My question here is simple: what biaxial strain in the (100) plane brings the volume per atom of ZrTiCo2Si4 (Pm) to 13.345 Å³, give or take 0.020 Å³? To find out, I ran PBEsol calculations in SIESTA 5.4.2. I could only run the calculations at 0, +1, +2 and +3 %, so the answer has to come from those settings.

The first calculation, at +3 %, comes out at 13.851 Å³. So far the value was too high. It is well established that stretching a crystal usually gives it more volume, so the next setting to try was +1 %, and it gave 13.520 Å³. A straight line through the last two runs reaches the target at about −0.1 %. The nearest setting available is 0 %, and it gives 13.357 Å³. Since this is within the tolerance, there was no need for another run.